# Selection of a crystal from crystals that contain ruthenium by its density of states near the Fermi level

Among 15 crystals that contain ruthenium, a crystal with a density of states near the Fermi level of 0.33 states/eV per atom, within 0.04 states/eV per atom, is sought. Calculations with MS2 in VASP are carried out for one candidate after another. The geometries were taken from an earlier relaxation with PBE. Known values of the mean atomic mass for the candidates are given in the following table.

| candidate | structure | mean atomic mass (u) |
|---|---|---|
| RuW | P4/mmm | 142 |
| CoRuSi4 | R-3m | 45 |
| NbRu | P4/mmm | 97 |
| LaYRu4Sb4 | C2/m | 112 |
| Zr2RuN3 | P-3m1 | 54 |
| Ru2SiGe | P2_1/m | 76 |
| Sr2ZrRuO6 | C2/m | 46 |
| RuSO | Cmmm | 50 |
| Ni3RuSi4 | Pm | 49 |
| LaYRu4As4 | C2/m | 93 |
| Nb2AgRu3 | R-3m | 99 |
| RuWCN | Pmm2 | 78 |
| TiRuPb2O6 | P4/mmm | 66 |
| Ta3Nb2Ru5 | P2/m | 123 |
| ZrRuPb2O6 | C2/m | 70 |

In the earlier results for crystals that contain ruthenium, the density of states near the Fermi level was mostly higher for crystals whose mean atomic mass is higher. This trend guided the order in which candidates were examined. The first candidate is RuWCN, and its density of states near the Fermi level comes out as 0.55 states/eV per atom. The last value lies above the target. Moving to a lower mean atomic mass, TiRuPb2O6 (66 u) is calculated, and 0.42 states/eV per atom is obtained. A straight line through the last two results puts the target at a mean atomic mass of about 58 u. Of the remaining candidates, Zr2RuN3 comes closest with 54 u, and it gives 0.32 states/eV per atom. The target 0.33 states/eV per atom is thereby met, so this crystal was taken as the one looked for.